At which strain along [100] under uniaxial stress does LiNbFeO4 (Imma) reach a mean nearest-neighbour distance of 1.972 Å, to within 0.001 Å? This is settled by LDA calculations run in Quantum ESPRESSO 7.5. We can run at -2.4, -1.2, 0, +1.2 and +2.4 %, with nothing in between.

The search starts at +2.4 %, which gives 1.986 Å. Result too high at this point. It is known that stretching a crystal usually moves its atoms apart. Following that, 0 % was tried and gave 1.976 Å. From the last two runs, a linear estimate gives roughly -1.0 %. The closest setting that can be run is -1.2 %, and it yields 1.972 Å. That is within tolerance, so the search stops here.